Calculations with PBE in GPAW are used to find the biaxial strain in its plane at which Ga3Se2S (single layer) has an ionisation energy of 5.889 eV, within 0.009 eV. Runs are restricted to -1.5, 0, +1.5 and +3 %.

A value of 5.837 eV results from the initial run at +3 %.
The first run was made at one end of the available settings, and its value was too low. Only settings on one side remain, so +1.5 % was run next. It gave 5.888 eV.
This meets the target: at +1.5 %, a value of 5.888 eV is obtained.